**Finding the biaxial strain in its plane that gives Zr2HfSnTe8 (single layer) a chosen work function**

Goal: find the biaxial strain in its plane at which the work function of Zr2HfSnTe8 (single layer) equals 5.121 eV to within 0.010 eV. Method: PBEsol calculations in GPAW. The structures used here are not relaxed with the same method. They were relaxed earlier with PBE. Only the following settings can be used in a run: -1.6, -0.8, 0, +0.8 and +1.6 %.

At -1.6 %, the first run gives 4.994 eV. The result of the first run, made at the edge of the range of settings, was below the target. This leaves settings on one side only. Of these, -0.8 % is run next, with the result 5.058 eV. A linear estimate from the last two runs puts the target near -0.01 %. We use the closest available setting, 0 %. It gives 5.121 eV. This meets the target: at 0 %, the result is 5.121 eV.